At which biaxial strain in the (001) plane does the density of Ti2TaNbSi8 (Pm) reach 5.64 g/cm³, within 0.01 g/cm³? This section answers the question with PBEsol calculations in VASP. Calculations are available only at 0, +0.5, +1 and +1.5 %.

Beginning at 0 %, the calculation returns 5.75 g/cm³. So far the value is too high. It is known that stretching a crystal usually lowers its density. The next run accordingly used +1 % and obtained 5.68 g/cm³. From a linear estimate through the last two points, the target lies at about +1.57 %. The next run therefore uses +1.5 % and gives 5.64 g/cm³. This satisfies the tolerance around the target 5.64 g/cm³, and the search concludes after three runs.